At which pressure does the mean nearest-neighbour distance of InCu2Ag (F-43m) come to 2.6757 Å, within 0.0030 Å? We answer this with PET-MAD-S 1.6 calculations in UPET. We can run the calculation at 0, 2, 4, 6 and 8 GPa, and at no other setting.

First run: at 0 GPa, the value is 2.7155 Å. The value so far is too high. We know that pressure usually brings the atoms closer together. The next setting is therefore 4 GPa. It gives 2.6845 Å. A straight line through the last two runs reaches the target at about 5.1 GPa. The nearest available setting is 6 GPa. It gives 2.6708 Å. No available setting meets the target of 2.6757 Å. It falls between the results for 4 GPa and 6 GPa. These two settings are neighbours. Neither is close enough. The nearer one is 6 GPa at 2.6708 Å. Linear interpolation puts the target near 5.3 GPa.

Each run described above appears once in the next table. The rows follow the order of the calculations.

| pressure (GPa) | mean nearest-neighbour distance (Å) |
|---|---|
| 0 | 2.7155 |
| 4 | 2.6845 |
| 6 | 2.6708 |